## Tuning the volume per atom of Hf3SnO8 (P3m1) by biaxial strain in the (10-10) plane

Question: at which biaxial strain in the (10-10) plane does the volume per atom of Hf3SnO8 (P3m1) reach 30.13 Å³, within 0.09 Å³? Calculations with MACE-MPA-0+D3(BJ) in MACE answer it. The calculations can be done at -3, -2, -1 and 0 % and at no other setting.

First run: -1 %, giving 29.25 Å³.

Because stretching a crystal usually gives it more volume and the current value is too low, the next setting to try is 0 %. This yields 30.16 Å³.

This meets the target: 0 %, with 30.16 Å³. It took two runs.

The runs, interpolated, place exactly 30.13 Å³ near -0.03 %.